The task was to set the biaxial strain in the (001) plane so that SiGeSn2O8 (Pm) had a volume per atom of 10.256 Å³, within 0.030 Å³. Calculations with PBEsol in VASP answered it. We could run the calculations at -3, -1.5, 0, +1.5 and +3 % and at no other settings.

The search began at 0 %, which gave 10.373 Å³. The current value was too high. The next step followed from the fact that stretching a crystal usually gives it more volume. We chose −1.5 %. It gave 10.241 Å³. That fell within the tolerance. No further run was needed.